Calculations with PBEsol in CP2K determine at which biaxial strain in the (001) plane the mean nearest-neighbour distance of Ru3PbO8 (Cmmm) reaches 1.9645 Å within 0.0007 Å. Computations were restricted to -1.5, -1, -0.5 and 0 %.

At 0 %, the first run yields 1.9738 Å. The result is too high. It is known that stretching a crystal usually moves its atoms apart, which points to −0.5 %. The run at −0.5 % gives 1.9704 Å. A linear estimate from the last two runs puts the target at about −1.37 %. The nearest setting available is −1.5 %, which gives 1.9631 Å. Since the target falls between the results at −1.5 % and −0.5 %, we run at −1 %, which lies between them, and obtain 1.9668 Å. The target of 1.9645 Å falls between the results for −1.5 % and −1 %, two adjacent settings, and no available setting reaches it within tolerance. The closest run is −1.5 %, giving 1.9631 Å. Straight-line interpolation puts the target at roughly −1.31 %.